The search concerns MoAsBr (R3m): which pressure gives a lattice parameter c of 19.5751 Å, within 0.0200 Å? It is carried out with PET-MAD-S 1.6+D3(BJ) in UPET 0.3.1. The available settings are limited to 0, 0.5, 1 and 2 GPa.

A first run at 0 GPa gives 19.7514 Å. So far the result is too high. It is known that pressure usually shortens the lattice parameters. The next setting was therefore 1 GPa, which gave 19.5260 Å. The target lies between the results at 0 GPa and 1 GPa. Next, 0.5 GPa is run, between the two, giving 19.6325 Å. The search ends without a match. Between 0.5 GPa and 1 GPa, which are adjacent settings, the target of 19.5751 Å is crossed, but neither result is within the tolerance. Closest: 1 GPa, giving 19.5260 Å. By linear interpolation, the target would be reached at about 0.77 GPa.